The aim is the biaxial strain in the (100) plane at which Pd3Bi2Se2 (C2/m) has a volume per atom of 22.68 Å³, within 0.03 Å³. Runs with PET-OMat-S in UPET 0.3.1 are used to find it. The available settings are limited to -1, 0, +1 and +2 %.

The search starts at 0 %, which gives 22.45 Å³.

So far the value was too low. The next setting, +1 %, lies on the side indicated by the fact that stretching a crystal usually gives it more volume. Its result was 22.67 Å³.

The value is close enough to the target, so no further run is needed. The search took two runs.